# Matching a desired formation energy within a set of crystals that contain lanthanum

We wish to identify which of 12 crystals that contain lanthanum comes within 0.0900 eV/atom of a formation energy of −2.4223 eV/atom. Each candidate is calculated separately in SIESTA with PBE. Earlier calculations have already given the mean nearest-neighbour distance of every candidate. These values are collected in the following table.

| candidate | mean nearest-neighbour distance (Å) |
|---|---|
| La2Ir2I (P6_3/mmc) | 2.9806 |
| CaLa2Cu2O6 (I4/mmm) | 2.1257 |
| LaCuAg (P-6m2) | 2.8432 |
| NaLaBi (I4/mmm) | 3.3029 |
| CsLa2AsC (P4mm) | 2.8705 |
| LaTaPb2O6 (Amm2) | 2.1010 |
| LaScSi2Ge2 (P2) | 2.6422 |
| La2Al2I (P6_3/mmc) | 3.0082 |
| LaMg (CsCl type) | 3.4341 |
| KLaHf2S6 (P4/mmm) | 2.6750 |
| LiLaGeP2 (Pmmm) | 2.6557 |
| LaSi2 (I4_1/amd) | 2.6386 |

It helps to know a trend seen in earlier results for crystals that contain lanthanum: a larger mean nearest-neighbour distance usually comes with a higher formation energy. We rely on this trend when picking candidates. For the first run we choose LaScSi2Ge2, and obtain −0.4356 eV/atom. We are above the target, so we look for a smaller mean nearest-neighbour distance. The choice falls on LaTaPb2O6, with 2.1010 Å, which gives −2.3623 eV/atom. This crystal therefore meets the target of −2.4223 eV/atom, and the search is complete. It took two runs.